Determination of the share of Sn replaced by Zr that gives SnO2 (C2/m) a prescribed density

The density of SnO2 (C2/m) depends on the share of Sn replaced by Zr. The setting at which it reaches 5.2 g/cm³, within 0.1 g/cm³, is located here by calculations with PBEsol in the unnamed plane-wave code. Calculations can be performed only at the following settings: 0, 25, 50, 75 and 100 %.

The first run, at 100 %, gives 4.6 g/cm³. The first run used a setting at one end of the available range, and its result was too low. Only settings on one side therefore remain, and the next run uses 75 %, which gives 4.9 g/cm³.

Drawing a straight line through the two most recent results, one expects the target at roughly 50 %. At 50 %, the nearest setting to this, the value is 5.2 g/cm³. It agrees with the target of 5.2 g/cm³ within the tolerance, which concludes the search.